At what pressure does the lattice parameter c of MgZnGeSnO6 (R3) come to 13.9400 Å, to within 0.0100 Å? I looked for it with rigid-ion Morse, run in LAMMPS. Any run would have to use one of 0, 2, 4 and 6 GPa.

Starting at 4 GPa, I got 13.7851 Å. Right now the value is too low. Since pressure usually shortens the lattice parameters, I moved to 2 GPa. The value there is 13.8579 Å. A straight line through the last two runs reaches the target at about -0.3 GPa. The nearest available setting is 0 GPa, which gives 13.9370 Å. This one is within the tolerance. The search is finished.